In this search, the setting that changes is the number of layers, and the goal is a band gap of 0.406 eV for HfSeS (P3m1), within 0.010 eV. All runs use LDA in GPAW. Before these calculations, each structure was relaxed with another method, PBE+D3(BJ). It helps to keep in mind that the calculations cover just 1, 2, 3 and 5 layers, and nothing beyond these settings.

A first calculation at 1 layer yields 0.607 eV. The first run already used a setting at one end of the available range, and its result came out too high. That leaves only settings on one side to try, so the next run uses 3 layers. It gives 0.464 eV. Still short of the target, we push on to 5 layers. The run there yields 0.408 eV. This result is within the tolerance, which brings the search to an end.

Here are the same runs again, set out in a table in the sequence in which they were done.

```
layers  band gap (eV)
1               0.607
3               0.464
5               0.408
```